# Adjusting biaxial strain in the (11-20) plane in W3Mo (R-3m) until the density matches the target

Goal: a density of 16.59 g/cm³ for W3Mo (R-3m), within 0.03 g/cm³, by tuning the biaxial strain in the (11-20) plane. Calculations: PBE in CP2K. For this, I am restricted to runs at 0, +1.2, +2.4 and +3.6 %.

Run 1 at 0 %: 16.84 g/cm³. The current value is too high, and stretching a crystal usually lowers its density. That points me to +2.4 %, which came out at 16.38 g/cm³. The last two runs, joined by a straight line, point to about +1.3 %. The closest I can take is +1.2 %, which gives 16.61 g/cm³. Close enough to 16.59 g/cm³. Search done.